## Screening of films that contain magnesium for a target ionisation energy

Target: an ionisation energy of 3.849 eV, within 0.090 eV. Candidates: 10 films that contain magnesium. Method: PBEsol in Quantum ESPRESSO 7.5, one candidate per run.

Values of band gap for each candidate, from earlier calculations, are listed below.

| candidate | crystal structure | film | band gap (eV) |
|---|---|---|---|
| MgZn5O6(10-10) | P31m | 14.6 Å | 1.394 |
| CaMg2Bi2(0001) | P-3m1 | 15.2 Å | 0.584 |
| MgZn3O4(010) | Cm | 6.5 Å | 1.821 |
| MgTiIn2N4(11-20) | P-6m2 | 3.5 Å | 0.677 |
| MgTe(10-10) | wurtzite | 4.0 Å | 2.877 |
| Mg3Zn2O5(010) | Immm | 8.5 Å | 2.502 |
| MgHg2Te2S(100) | Imm2 | 6.7 Å | 0.630 |
| MgPbSeC(11-20) | R3m | 3.9 Å | 0.587 |
| CaMgO2(10-10) | R-3m | 4.6 Å | 1.769 |
| La2MgTiO6(010) | P2_1/c | 11.1 Å | 2.949 |

For films that contain magnesium, earlier results indicate that a larger band gap mostly goes with a higher ionisation energy. The next candidate is chosen on this basis.

1. First run: La2MgTiO6(010), with an ionisation energy of 5.786 eV.
2. The result exceeds the target. The next candidate has a smaller band gap: MgTiIn2N4(11-20) (0.677 eV), which gives 4.212 eV.
3. Since the value is above the target, CaMg2Bi2(0001) is chosen next for its smaller band gap of 0.584 eV. It yields 3.797 eV.

This meets the target of 3.849 eV, so the search ends with this crystal after three runs.